My aim was a crystal with a maximum zone-centre phonon frequency without LO shift of 416.6 cm⁻¹, within 10.0 cm⁻¹, chosen from 10 crystals that contain phosphorus. I calculated each candidate's maximum zone-centre phonon frequency without LO shift in turn with PBEsol+D3(BJ) in VASP 6.6.1.

The table below lists the volume per atom for every candidate, taken from earlier calculations.

| candidate | structure | volume per atom (Å³) |
|---|---|---|
| InP | zinc blende | 24.700 |
| In3AgP2Te2 | P-4m2 | 28.080 |
| GaP | zinc blende | 19.567 |
| GaBP2 | P-4m2 | 15.102 |
| MgGeP2 | I-42d | 21.462 |
| Al4As3P | Amm2 | 21.709 |
| AlP | wurtzite | 19.987 |
| AlP | zinc blende | 19.993 |
| In3AuP2Te2 | P-4m2 | 27.991 |
| InBP2 | P-4m2 | 17.079 |

For crystals that contain phosphorus, earlier results show a clear tendency: a larger volume per atom mostly comes with a lower maximum zone-centre phonon frequency without LO shift. I let this guide the choice. The search opens with GaBP2, whose maximum zone-centre phonon frequency without LO shift turns out to be 686.6 cm⁻¹. Since the value is too high, I chose InP, with a volume per atom of 24.700 Å³, which is larger. The result is 306.4 cm⁻¹. Fitting a straight line to the last two results suggests a volume per atom of about 21.918 Å³. The nearest remaining candidate, Al4As3P with 21.709 Å³, gives 415.0 cm⁻¹. That value is what I was looking for, so the search ends with this crystal.